We want to find the biaxial strain in the (0001) plane at which LiNbO3 (R3c) has an in-plane stress of -2.413 GPa, give or take 0.400 GPa. The runs use PBEsol in the unnamed code. The choice is limited to -2, -1, +1 and +2 %. Runs at other settings are not possible.

We start at +2 % and obtain 4.012 GPa. The result so far is too high, and more stretching needs more tensile stress. On that basis the search continues with -1 %, which returns -2.284 GPa. This is within the tolerance, so the search ends here.